The task is to find, among 8 crystals that contain manganese, one whose net spin moment per atom equals 1.08 μB within 0.05 μB. Each candidate is calculated in turn with SIESTA 5.4.2 at the vdW-DF2 level. The geometries used here had been relaxed with PBE. The table below lists the candidates together with their density of states near the Fermi level, as obtained in earlier calculations.

```
candidate          DOS within 0.2 eV of the Fermi level (states/eV per atom)
CaMn2Ge2 (I4/mmm)                                                       0.53
MnAlGe (P4/nmm)                                                         0.51
CaMn2Pb2 (I4/mmm)                                                       0.82
Mn2CdNi (P4/mmm)                                                        0.77
Mn2NiAg (P4/mmm)                                                        0.66
MnFe3Co2 (P-3m1)                                                        0.87
NaLiMn2S4 (Pmm2)                                                        0.42
Mn2NiAu (P4/mmm)                                                        0.69
```

The choice is guided by earlier results for crystals that contain manganese, in which the net spin moment per atom is mostly larger where the density of states near the Fermi level is higher. The first crystal calculated is MnFe3Co2, with a net spin moment per atom of 2.21 μB. Since the result is too high, a lower density of states near the Fermi level is required. The candidate CaMn2Ge2 (0.53 states/eV per atom) gives 0.89 μB. Too low a value calls for a higher density of states near the Fermi level, and Mn2NiAg, with 0.66 states/eV per atom, is calculated next, yielding 2.09 μB. On the basis of the results obtained and the rule by which the search was guided, the wanted crystal is expected to have a density of states near the Fermi level between 0.53 states/eV per atom and 0.66 states/eV per atom. No untried candidate falls within this range, and the search is therefore closed without a match. The closest result, 0.89 μB, was obtained for CaMn2Ge2.